The aim was to find the pressure that brings the lattice parameter c of Zr2HfTiSi4 (Pmm2) to 4.34 Å, within 0.02 Å. The calculations used r2SCAN in VASP. The calculations are limited to 0, 3, 6 and 12 GPa.

The starting point was 0 GPa, which gave 4.83 Å. So far the result is too high. It is known that pressure usually shortens the lattice parameters. The search therefore moves to 3 GPa. There the value is 4.76 Å.

The last step went the right way but not far enough, so the next run was at 6 GPa, further on. It gave 4.69 Å. The last change moved toward the target but fell short. A run further on, at 12 GPa, gave 4.35 Å. This meets the tolerance. In total, the search required four runs.